Calculations with PBE+D3(BJ) in VASP 6.6.1 locate the strain along [11-20] under uniaxial stress at which the volume per atom of Ti3Te4Se2 (P3m1) comes to 23.68 Å³, accepting a deviation of 0.03 Å³. We compute this quantity only at 0, +1.5, +3 and +4.5 %.

We start at +3 % and obtain 24.03 Å³. Because stretching a crystal usually gives it more volume and the present value is too high, we choose +1.5 % as the next setting. It gives 23.85 Å³. From a linear estimate, the target lies at about +0.1 %. The nearest setting we can use is 0 %, and it yields 23.67 Å³. This result lies within the tolerance, and the search ends.

The following table collects every run in the order we carried it out.

<table>
<tr><th>strain (%)</th><th>volume per atom (Å³)</th></tr>
<tr><td>3</td><td>24.03</td></tr>
<tr><td>1.5</td><td>23.85</td></tr>
<tr><td>0</td><td>23.67</td></tr>
</table>